We look for a crystal with a formation energy of −0.235 eV/atom, allowing 0.040 eV/atom, among 11 crystals that contain aluminium. One candidate at a time is calculated with PBEsol in VASP.

For each candidate, the volume per atom is already known from previous calculations:

```
candidate             volume per atom (Å³)
YAl2InN4 (C2/m)                      10.84
Al6AsN5 (P31m)                       11.94
AlGaAsN (I2_12_12_1)                 15.80
AlIn4BAs5P (Cm)                      24.00
ZnAl2Se4 (I-4)                       23.57
NbCrAlC (P6_3mc)                     12.59
AlCu2Ag (P-3m1)                      13.73
YAlIn2N4 (Cmmm)                      11.91
Al4Ga2Sb3As3 (Cm)                    25.81
Cr4AlN3 (P6_3/mmc)                    9.65
Mg5ZnAl4N8 (P1)                      11.07
```

For crystals that contain aluminium, previous results suggest a simple guide: where the volume per atom is larger, the formation energy is mostly higher as well. The candidates are picked with this in mind.

For YAlIn2N4, the first candidate, the calculated formation energy is −0.644 eV/atom. Since the result lies below the target, we turn to a crystal with a larger volume per atom. This is AlGaAsN, at 15.80 Å³, and it gives −0.533 eV/atom. The result falls short, and the next choice is ZnAl2Se4, whose volume per atom of 23.57 Å³ is larger. It yields −0.795 eV/atom. With ZnAl2Se4 the value moved away from the target. The volume per atom is a useful guide but not a complete one, so we continue. Since the result lies below the target, we turn to a crystal with a larger volume per atom. This is Al4Ga2Sb3As3, at 25.81 Å³, and it gives −0.226 eV/atom. That is within the tolerance of the target, and this crystal is the one we wanted.